The search for a given band gap among films that contain magnesium

Calculations with PBEsol in the unnamed code are used to find, among 8 films that contain magnesium, a crystal with a band gap of 1.63 eV, within 0.10 eV. The candidates are treated one at a time.

Earlier calculations provide the mean nearest-neighbour distance for every candidate. These values are collected below.

```
candidate         crystal structure                     film  mean nearest-neighbour distance (Å)
LaMg4ScZn4(100)                   –   9 Å, Sc at the surface                                 2.68
Mg3ClF5(110)                      –  10 Å, Cl at the surface                                 2.02
LaCeMg4Zn4(100)                   –   9 Å, Ce at the surface                                 2.71
MgF2(101)                    rutile                   12.8 Å                                 1.96
Mg3BrF5(110)                      –  10 Å, Br at the surface                                 2.04
LaYMg4Zn4(100)                    –    9 Å, Y at the surface                                 2.70
LaMg2Zn2(100)                     –   9 Å, La at the surface                                 2.72
Mg2ZnCdO4(11-20)               P3m1                    6.7 Å                                 1.94
```

For films that contain magnesium, previous results suggest that the mean nearest-neighbour distance and the band gap tend to move in opposite directions: those with a larger mean nearest-neighbour distance mostly have a smaller band gap. This serves as a guide in the present search.

As the first candidate, LaYMg4Zn4(100) is calculated, yielding a band gap of 0.00 eV. This value is too low, so a crystal with a smaller mean nearest-neighbour distance is considered next: LaMg4ScZn4(100), whose mean nearest-neighbour distance is 2.68 Å. It gives 0.00 eV. To raise the result, a candidate with a smaller mean nearest-neighbour distance is selected, namely Mg3BrF5(110) (2.04 Å). It yields 1.11 eV. The result is below the target, which points to a crystal with a smaller mean nearest-neighbour distance. For Mg2ZnCdO4(11-20), with a mean nearest-neighbour distance of 1.94 Å, the value obtained is 1.63 eV. This crystal is therefore the one that was sought, and the search ends after four runs.